Target: a density of states near the Fermi level of 0.83 states/eV per atom, within 0.02 states/eV per atom, among 10 films that contain titanium. Candidates were calculated one by one with r2SCAN in the unnamed plane-wave code.

The table gives the mean nearest-neighbour distance of each candidate, taken from earlier calculations.

```
candidate           crystal structure                     film  mean nearest-neighbour distance (Å)
Ti3Ta2NbC3(11-20)                   –   9 Å, Nb at the surface                                2.082
TiTaCN(11-20)                     R3m                    4.6 Å                                2.088
Ti2CN(11-20)                     R-3m                    7.5 Å                                2.049
Ti2NiPtSi2(100)                Pmn2_1                    3.7 Å                                2.401
Zr3Ti3SiGe2(10-10)              P-62m                   12.1 Å                                2.656
TiNbSiGe(010)                      Cm                    9.1 Å                                2.564
TiSiGe(001)                      C2/c                    8.7 Å                                2.514
TiWO4(100)                      I-4m2                    5.8 Å                                1.852
HfTi3(100)                       Imm2                    9.0 Å                                2.817
Ti2Ta3NbSi6(100)                    –  10 Å, Nb at the surface                                2.572
```

For films that contain titanium, earlier results show that a larger mean nearest-neighbour distance mostly goes with a higher density of states near the Fermi level. The choice of candidate follows this.

1. The first candidate is TiNbSiGe(010), with a density of states near the Fermi level of 0.42 states/eV per atom.
2. The result is below the target, so we moved to HfTi3(100), whose mean nearest-neighbour distance is larger at 2.817 Å. It gives 0.82 states/eV per atom.

This meets the target of 0.83 states/eV per atom, so it is the crystal in question.